We want to find the pressure at which BP (zinc blende) attains a density of 3.13 g/cm³, to within 0.02 g/cm³. This is done with a series of calculations using r2SCAN in VASP 6.6.1. Runs can be made at 0, 5, 10 and 20 GPa, but not at values in between or beyond these.

At 5 GPa, the initial run gives a value of 3.06 g/cm³. The result up to this point is too low. It is known that pressure raises the density, so the setting has to be shifted accordingly, and with 20 GPa the calculation gives 3.29 g/cm³. The linear estimate based on the two most recent runs is about 9.6 GPa. Since 10 GPa is the nearest setting available, we calculate there and find 3.14 g/cm³. This lies within the tolerance of the target, so the search ends here.

The following table brings together all of these runs and keeps them in the order in which they were made.

```
pressure (GPa)  density (g/cm³)
5                          3.06
20                         3.29
10                         3.14
```